Searching crystals that contain zirconium for a given density

Which of 13 crystals that contain zirconium has a density of 6.45 g/cm³, within 0.20 g/cm³? The density is calculated for one candidate at a time with r2SCAN in VASP 6.6.1.

The mean atomic mass of every candidate is already known. The table lists it.

```json
[
  {"candidate": "Zr2AlC (P6_3/mmc)", "mean atomic mass (u)": 55.36},
  {"candidate": "ZrHfC2 (Pmmn)", "mean atomic mass (u)": 73.43},
  {"candidate": "LuZrHf2 (Pmm2)", "mean atomic mass (u)": 155.79},
  {"candidate": "Ba2ZrPbO6 (P4/mmm)", "mean atomic mass (u)": 66.91},
  {"candidate": "ZrNbN2 (Fd-3m)", "mean atomic mass (u)": 53.04},
  {"candidate": "ZrTaN (P31m)", "mean atomic mass (u)": 95.39},
  {"candidate": "ZrHf3O8 (R-3m)", "mean atomic mass (u)": 62.89},
  {"candidate": "ZrO2 (P4_2/nmc)", "mean atomic mass (u)": 41.07},
  {"candidate": "BaZrTi2O7 (Imma)", "mean atomic mass (u)": 39.66},
  {"candidate": "Ba2ZrGeO6 (Fm-3m)", "mean atomic mass (u)": 53.45},
  {"candidate": "ZrCrN2 (P-6)", "mean atomic mass (u)": 42.81},
  {"candidate": "Zr3HfSe8 (P-43m)", "mean atomic mass (u)": 90.33},
  {"candidate": "Zr2WMo3N6 (Cm)", "mean atomic mass (u)": 61.52}
]
```

Earlier work on crystals that contain zirconium shows a common tendency. Those with the higher mean atomic mass mostly also have the higher density. The next candidate is chosen with this in mind. For LuZrHf2, the first candidate, the calculation yields 10.86 g/cm³. This is too high, so a crystal with a lower mean atomic mass comes next. It is Zr3HfSe8, with a mean atomic mass of 90.33 u, and it gives 6.27 g/cm³. This lies within the tolerance. This crystal is the one that was sought.